The question is which of 8 crystals of space group P-43m has a band gap of 1.4 eV, within 0.2 eV. The band gap is calculated with HSE06 in VASP, one candidate at a time. The crystal structures used in these calculations had previously been relaxed with PBE.

For all candidates, the mean atomic mass is known beforehand, as shown below.

```json
[
  {"candidate": "In4AsN3", "mean atomic mass (u)": 72.0},
  {"candidate": "Al4AsP3", "mean atomic mass (u)": 34.5},
  {"candidate": "Zn4S3O", "mean atomic mass (u)": 46.7},
  {"candidate": "Hf3SnC4", "mean atomic mass (u)": 87.8},
  {"candidate": "GaIn3Bi4", "mean atomic mass (u)": 156.3},
  {"candidate": "Mg3ZnS4", "mean atomic mass (u)": 33.3},
  {"candidate": "Hf3TiO8", "mean atomic mass (u)": 59.3},
  {"candidate": "Zn4TeS3", "mean atomic mass (u)": 60.7}
]
```

The choice was guided by earlier results for crystals of space group P-43m, in which a higher mean atomic mass usually accompanied a smaller band gap.

For Mg3ZnS4, the first crystal calculated, the band gap is 4.0 eV. As the value is above the target, Hf3SnC4 is chosen next for its higher mean atomic mass of 87.8 u, and it gives 1.5 eV. This crystal is therefore the one that was sought, and the search ended there.